This section determines the biaxial strain in the (001) plane at which In2BP3 (I-4m2) attains a mean nearest-neighbour distance of 2.2785 Å, with a tolerance of 0.0020 Å. All runs use PBEsol in Quantum ESPRESSO. The available runs are limited to -3.6, -2.4, -1.2 and 0 %.

At 0 %, the calculation yields 2.3008 Å.

At this stage the value is too high. Because stretching a crystal usually moves its atoms apart, the search moves to -1.2 %. The result is 2.2896 Å.

The last two runs define a straight line. It meets the target at roughly -2.4 %, so the next run is at -2.4 %. The value is 2.2785 Å.

This value is close enough to the target of 2.2785 Å. No further run is needed.